To find the share of Si replaced by Sn at which SiC (zinc blende) attains a volume per atom of 15.30 Å³, within 0.30 Å³, we performed a series of LDA calculations with GPAW 26.7.0. Since runs are possible only at 0, 25, 50, 75 and 100 %, the answer is restricted to these values.

The first calculation, at 75 %, gives 13.95 Å³. This value is too low, and since a single run does not show in which direction to proceed, a second calculation was performed at 25 %, giving 11.35 Å³. Since the change went the wrong way, the following run was placed on the opposite side, at 100 %. It gives 15.46 Å³. The result is thus within the tolerance, and the search concluded after three runs in total. An interpolation between the calculated points places the exact value of 15.30 Å³ at approximately 97.4 %.